At which biaxial strain in the (11-20) plane does the volume per atom of Zn7CdTe2S6 (P3m1) come to 22.223 Å³, within 0.020 Å³? The following runs with PBEsol in VASP settle this. The workflow can run calculations only at 0, +0.5, +1 and +1.5 %.

At 0 %, the first calculation gives 21.978 Å³. The current value is too low. Since stretching a crystal usually gives it more volume, the next setting has to lie on the side that corrects this, which is +0.5 %. It gives 22.108 Å³. From a straight line through the last two points, the target should lie near +0.94 %. The nearest setting we can use is +1 %, and it gives 22.232 Å³. That is close enough to 22.223 Å³ to fall within the tolerance, and the search stops after three runs.

All runs described so far are summarized below, listed in the order they were performed.

```
strain (%)  volume per atom (Å³)
0                         21.978
0.5                       22.108
1                         22.232
```